For InN (wurtzite), the biaxial strain in the (0001) plane is sought at which the phonon-limited hole mobility at 300 K normal to the strained plane equals 56.32 cm²/(V s) within 6.00 cm²/(V s). The search uses PBEsol as implemented in Quantum ESPRESSO 7.5. For the mobility, the bands were fitted to HSE06 in VASP, and the electron–phonon couplings come from a GGA in Quantum ESPRESSO. Calculations can be run only at the following settings: 0, +1.2, +2.4 and +3.6 %.

Run one is made at 0 % and gives 41.37 cm²/(V s). Next is +2.4 %, which gives 138.67 cm²/(V s). It was chosen because the first run, at an extreme of the range, gave a value below the target, so only one side of the range was left to search.

With the results at 0 % and +2.4 % on either side of the target, +1.2 % is chosen as a point in between, giving 69.52 cm²/(V s). The search ends without a match. Settings 0 % and +1.2 % are neighbours, and their results bracket the target of 56.32 cm²/(V s), yet both fall outside the tolerance. Of the two, +1.2 % comes closest, with 69.52 cm²/(V s), and linear interpolation puts the target at roughly +0.6 %.